A density of states near the Fermi level of 0.46 states/eV per atom, to within 0.02 states/eV per atom, is the aim of a search among 11 crystals of space group P4/mmm. Candidates are calculated one at a time with rSCAN in GPAW 26.7.0. Relaxation of the structures had been carried out beforehand with PBE. Known values of the mean atomic mass are given for all candidates in the following table.

| candidate | mean atomic mass (u) |
|---|---|
| ZrNbCN | 52.54 |
| NiPt | 126.89 |
| Al4CuRh | 45.73 |
| Ba2HfReO6 | 73.54 |
| Al4CuAg | 46.56 |
| MnPd | 80.68 |
| MgCuBiBr | 94.18 |
| NaInO | 51.27 |
| NiCu6Pt | 79.38 |
| CoPt | 127.01 |
| La2AlCu | 92.09 |

The choice is guided by earlier results for crystals of space group P4/mmm, in which those with a higher mean atomic mass mostly have a higher density of states near the Fermi level. The first candidate is Ba2HfReO6, for which a density of states near the Fermi level of 0.26 states/eV per atom is obtained. The value lies below the target. The next candidate, MgCuBiBr, has a higher mean atomic mass (94.18 u) and yields 0.54 states/eV per atom. With a straight line through the last two results, the target is placed at a mean atomic mass of about 88.28 u. Of the candidates left, La2AlCu is nearest, at 92.09 u, and the result is 0.79 states/eV per atom. With La2AlCu, the search moves away from the target despite the rule of thumb, indicating that the mean atomic mass is not all that counts. Further candidates are considered. Since the target has been exceeded, NiCu6Pt is chosen for its lower mean atomic mass of 79.38 u, and it gives 0.47 states/eV per atom. This crystal is therefore the one sought, and the search is ended.